The question here is at which biaxial strain in the (100) plane the density of YScIn2N4 (Cm) reaches 6.63 g/cm³, to within 0.02 g/cm³. We answer it with PET-MAD-S 1.6 calculations in UPET. The available settings are -2, -1, 0, +1 and +2 %. Any answer therefore has to be one of these values.

At 0 %, the starting point, the calculation yields 6.83 g/cm³. The result so far is too high. Since stretching a crystal usually lowers its density, the next setting should lie on the side that corrects this, so we ran +2 %, which gave 6.63 g/cm³. That is close enough to the target of 6.63 g/cm³, and no further runs were needed. In total the search took two runs.